### Choosing the biaxial strain in the (001) plane at which SiSn (Pmma) attains a required maximum zone-centre phonon frequency without LO shift

We want the biaxial strain in the (001) plane at which SiSn (Pmma) has a maximum zone-centre phonon frequency without LO shift of 447.80 cm⁻¹, within 1.00 cm⁻¹. To find it, runs are made with GFN1-xTB in tblite 0.8.0. Only the settings -1.5, -0.75, 0, +0.75 and +1.5 % are available for calculation.

We begin at -1.5 %, which gives 472.08 cm⁻¹. With the first setting already at the limit of the range and its result too high, every remaining candidate lies on one side. Next in line is 0 %, with a result of 461.20 cm⁻¹. The last two points, joined by a straight line, reach the target at about +1.85 %. The closest available setting, +1.5 %, gives 448.40 cm⁻¹. The value lies inside the tolerance, so the search finishes with three runs.